# Controlling the minimum direct gap of InAgSe2 (I-42d) with the thickness of a film with (110) faces

To find the thickness of a film with (110) faces at which InAgSe2 (I-42d) has a minimum direct gap of 1.5 eV (within 0.1 eV), I ran PBE calculations in CP2K. The crystal structures were relaxed with r2SCAN beforehand, and these calculations use those geometries. The set of possible settings is fixed: 6.4, 8.6, 10.7 and 12.9 Å.

A first calculation at 12.9 Å returns 0.9 eV. The opening run was at the limit of the settings and gave too low a value. All other settings are therefore on the same side, and 8.6 Å came next. It returned 1.2 eV. That moved toward the target without reaching it, so the next run is at 6.4 Å. It gives 1.5 eV. The value is acceptably close to 1.5 eV, so no further runs are needed.